**Biaxial strain in the (001) plane needed for the target band gap of La2Ti2O7 (Cmc2_1)**

We look for the biaxial strain in the (001) plane at which La2Ti2O7 (Cmc2_1) has a band gap of 2.947 eV, within 0.010 eV. All runs use rev-vdW-DF2 in CP2K. Runs are possible only at -2.25, -1.5, -0.75 and 0 %.

The first result, at 0 %, is 2.840 eV.
Result of the first run: too low, at the end of the range of settings. The search therefore continues on the one remaining side, with −0.75 %, which gives 2.927 eV.
The change went the right way but not far enough. Moving on to −1.5 % gives 2.984 eV.
Neither −1.5 % nor −0.75 %, adjacent among the available settings, comes within tolerance of the target, although 2.947 eV lies between their results. The nearer one is −0.75 % (2.927 eV). Interpolating linearly, the target would be reached at about −1.01 %.